The aim of this numerical experiment is to find the share of Cd replaced by Hg at which the mean nearest-neighbour distance of CdS (wurtzite) reaches 2.563 Å, within 0.001 Å, using rev-vdW-DF2 calculations in CP2K. The setup permits computations at 0, 33.3, 50, 83.3 and 100 %, and no further settings are included in the series.

The first run, at 100 %, gives 2.593 Å. The extreme setting used in the first run produced a value that was too high, which leaves only one side of the range open. The run with 50 % follows and gives 2.569 Å.

Fitting a straight line to the last two results suggests a setting of about 38 %. The run at 33.3 %, which is closest to this estimate, gives 2.566 Å. The change moved the value toward the target without reaching it. The next run is therefore made further on, at 0 %, and yields 2.563 Å. The target of 2.563 Å is thus met within the tolerance, which concludes the search.